What share of Si replaced by Ga gives Si5Ge2C3 (Cm) the lattice parameter c we want?

At which share of Si replaced by Ga does the lattice parameter c of Si5Ge2C3 (Cm) reach 8.662 Å, give or take 0.010 Å? Calculations with r2SCAN in GPAW can answer that. Only 0, 6.67, 10 and 20 % are available as settings for the runs.

To begin with, a run at 0 % gives 8.387 Å.

The opening run sat at one end of the range of settings, and its value was too low. With only one direction left to explore, we move to 10 %, which produces 8.527 Å.

On a straight line through the last two points, the target sits at about 19.6 %. The closest setting available is 20 %, with a result of 8.663 Å.

That is within the tolerance, so the search ends here after three runs.

The table below lists every run described above, in the order in which they were made.

| share replaced (%) | c (Å) |
|---|---|
| 0 | 8.387 |
| 10 | 8.527 |
| 20 | 8.663 |